Search for a target Young's modulus among crystals of space group C2/m

This record addresses the following question: which of 15 crystals of space group C2/m has a Young's modulus of 270.5 GPa, within 10.0 GPa? The Young's modulus is calculated for one candidate at a time with MACE-MPA-0 in MACE.

The table below lists, for each candidate, the volume per atom obtained in earlier calculations.

| candidate | volume per atom (Å³) |
|---|---|
| ReTcB4 | 9.05 |
| TaNbP2 | 16.28 |
| TiNbN2 | 10.20 |
| Ge3SnTe2Se2 | 25.97 |
| Ni3Cu2Sn2 | 16.24 |
| Mn3CoTe4 | 21.65 |
| Cr2CoAuO4 | 12.23 |
| ThZr2O6 | 15.20 |
| Co3Pd2Si10 | 14.20 |
| ScInSi2O7 | 12.19 |
| Li2ScBiS4 | 20.02 |
| NbAs2 | 18.07 |
| Zr4VCr2N7 | 10.87 |
| Co3PdGe4 | 13.91 |
| Co3Pd | 12.21 |

In earlier results for crystals of space group C2/m, the Young's modulus was mostly lower when the volume per atom was larger. This tendency is used to select among the candidates. TaNbP2 is taken first. Its Young's modulus comes out as 167.3 GPa. This result is too low. A crystal with a smaller volume per atom is therefore next. This is Co3Pd, with a volume per atom of 12.21 Å³. It gives 238.4 GPa. On a straight line through the last two points, the target corresponds to a volume per atom of approximately 10.37 Å³. The nearest remaining crystal, TiNbN2 (10.20 Å³), gives 340.5 GPa. A linear estimate from the last two results places the target near a volume per atom of 11.58 Å³. The closest remaining candidate is ScInSi2O7, at 12.19 Å³, which yields 171.7 GPa. The straight line through the two most recent results reaches the target at a volume per atom of about 11.03 Å³. Zr4VCr2N7, whose volume per atom of 10.87 Å³ is nearest, yields 268.3 GPa. As the result falls within the tolerance, this crystal is the one the search was for.